In this part we want to find which of 11 crystals of space group P4/nmm has a maximum zone-centre phonon frequency without LO shift of 354.8 cm⁻¹, within 9.0 cm⁻¹. The maximum zone-centre phonon frequency without LO shift is calculated for one candidate at a time with PET-OMAD-S in UPET.

From earlier calculations we already know the bulk modulus for every candidate. These values are shown here:

| candidate | bulk modulus (GPa) |
|---|---|
| V2Pd | 187.9 |
| SrMgSi | 42.5 |
| RbCdSb | 20.4 |
| NaCdSb | 28.9 |
| KCdSb | 22.8 |
| TiAl4Cu | 87.4 |
| CsCdSb | 18.0 |
| TaNb | 160.9 |
| CuW | 214.8 |
| TaNbN | 233.1 |
| NaInSi | 32.3 |

Previous results for crystals of space group P4/nmm suggest that the bulk modulus and the maximum zone-centre phonon frequency without LO shift tend to rise together: a higher bulk modulus mostly means a higher maximum zone-centre phonon frequency without LO shift. We let this guide our choice.

First we calculated SrMgSi: 293.1 cm⁻¹.

This is too low, so next we tried a crystal with a higher bulk modulus: TiAl4Cu, whose bulk modulus is 87.4 GPa. It gives 351.9 cm⁻¹.

This matches 354.8 cm⁻¹ within the tolerance, so the search is over.